Question: which shear strain between [110] and [001] gives CdTe (zinc blende) a minimum direct gap of 0.90 eV, to within 0.01 eV? Runs with GPAW at the MS2 level settle it. Relaxation of the structures was done earlier with PBEsol. The calculations are limited to 0, +1.5, +3 and +4.5 %.

The first run, at 0 %, gives 1.02 eV. Since the first run was already at an end of the range and came out too high, all remaining settings lie on one side. +1.5 % is next and gives 0.98 eV. A linear estimate from the last two runs puts the target at about +4.5 %, so we run the closest setting, +4.5 %, and get 0.90 eV. The target, 0.90 eV, is met within tolerance, and the search ends.